Here is how I searched the 8 crystals of space group C2 that contain oxygen for one with a Young's modulus of 36 GPa, to within 6 GPa. Each Young's modulus was calculated separately with MACE-MPA-0+D3(BJ) in MACE 0.3.16.

Earlier calculations give the volume per atom for every candidate, and I have collected these in the following table.

```
candidate   volume per atom (Å³)
As4S3O3                     20.6
LuInSi2O7                   12.4
Si2SnCO8                    11.9
LaLuTa2O8                   12.7
CdGe2SnO7                   13.1
P4S3O3                      19.0
MgZn3Hg2O6                  13.8
Y2TaNbO8                    12.5
```

Earlier results for crystals of space group C2 that contain oxygen show that those with a larger volume per atom mostly have a lower Young's modulus, and I used this to guide the choice.

The first candidate was CdGe2SnO7, with a Young's modulus of 114 GPa.

Being too high, the result pointed to a crystal with a larger volume per atom. That was P4S3O3, at 19.0 Å³, with a result of 25 GPa.

Being too low, the result pointed to a crystal with a smaller volume per atom. That was MgZn3Hg2O6, at 13.8 Å³, with a result of 70 GPa.

The short answer is that we did not find it. Everything we have computed points to a volume per atom between 13.8 Å³ and 19.0 Å³, and the rule guiding the search says the same, yet no remaining candidate sits in that interval. Across all three runs, the result that came closest was that of P4S3O3, with 25 GPa.